# Which of the films with (111) faces reaches a given surface energy

This part of the data set asks which of 11 films with (111) faces has a surface energy of 1.68 J/m², within 0.06 J/m². The surface energy is calculated for one candidate at a time with EAM in LAMMPS. For each candidate, the mean nearest-neighbour distance is already known from previous calculations. These values are listed below.

```
candidate	crystal structure	film	mean nearest-neighbour distance (Å)
TaCo3(111)	Cu3Au type	8.4 Å	2.5387
Au3Pt(111)	Cu3Au type	4.7 Å	2.6650
Pd(111)	fcc	15.9 Å	2.7165
PdPt3(111)	Cu3Au type	6.9 Å	2.6946
NiAu3(111)	Cu3Au type	11.5 Å	2.7221
Ti3Ag(111)	Cu3Au type	4.7 Å	2.8435
Ag3Au(111)	Cu3Au type	9.6 Å	2.8113
AuPt3(111)	Cu3Au type	4.6 Å	2.6478
Ta(111)	bcc	4.7 Å	2.6315
Co3W(111)	Cu3Au type	6.2 Å	2.5415
Nb(111)	bcc	4.7 Å	2.5881
```

Within films with (111) faces, previous results show an opposite trend between the two properties: as the mean nearest-neighbour distance increases, the surface energy mostly decreases. The next candidate is chosen with this in mind.

First, Au3Pt(111) is calculated. Its surface energy is 0.53 J/m². That is below the target. The next candidate therefore has a smaller mean nearest-neighbour distance: TaCo3(111), at 2.5387 Å, which gives 2.06 J/m². By a linear estimate from the last two results, the target corresponds to a mean nearest-neighbour distance near 2.5701 Å. The closest remaining candidate is Nb(111) (2.5881 Å), which yields 2.32 J/m². Nb(111) did not follow the rule of thumb: its result lies further from the target. The mean nearest-neighbour distance is therefore not all that matters. The search goes on. To bring the result down, the search picks a crystal with a larger mean nearest-neighbour distance: AuPt3(111) (2.6478 Å). It gives 1.69 J/m². This crystal fits the search, and no further candidates are needed.